The task is to find, among 11 crystals of space group P2/m, one whose minimum direct gap equals 2.35 eV within 0.07 eV. Each candidate is calculated in turn with VASP at the r2SCAN level.

Values of the mean nearest-neighbour distance are available for all candidates from earlier calculations. They are set out in the following table.

| candidate | mean nearest-neighbour distance (Å) |
|---|---|
| YSc4InN6 | 2.275 |
| HfSi3O8 | 1.811 |
| YSc4BN6 | 2.118 |
| GaCdS2Cl | 2.470 |
| WTeO6 | 1.894 |
| Sc4S3O3 | 2.253 |
| ScAl2GaN4 | 2.065 |
| YSc4AlN6 | 2.220 |
| SiSn3O8 | 1.939 |
| YSc2InN4 | 2.293 |
| YSc4GaN6 | 2.236 |

Among crystals of space group P2/m, those with a larger mean nearest-neighbour distance have mostly been found to have a smaller minimum direct gap. The choice is guided accordingly. The first candidate is Sc4S3O3, and its minimum direct gap comes out as 0.50 eV. Since the result is too low, a smaller mean nearest-neighbour distance is required. The candidate HfSi3O8 (1.811 Å) gives 2.35 eV. The search is ended here, since this crystal is the one sought. It was found after two runs.